We determine the biaxial strain in the (0001) plane at which the in-plane stress of AlAs (wurtzite) reaches -2.58 GPa to within 0.50 GPa, using PBE+D2 calculations performed with Quantum ESPRESSO 7.5. In the present work, only the settings -3, -1.5, +1.5 and +3 % were accessible to calculation.

At +1.5 %, the first result is 2.33 GPa. The value obtained so far is too high. Since more stretching needs more tensile stress, the next run used -1.5 %, which gave -2.57 GPa. The value thus meets the target of -2.58 GPa within the stated tolerance, and the search ends here after two runs.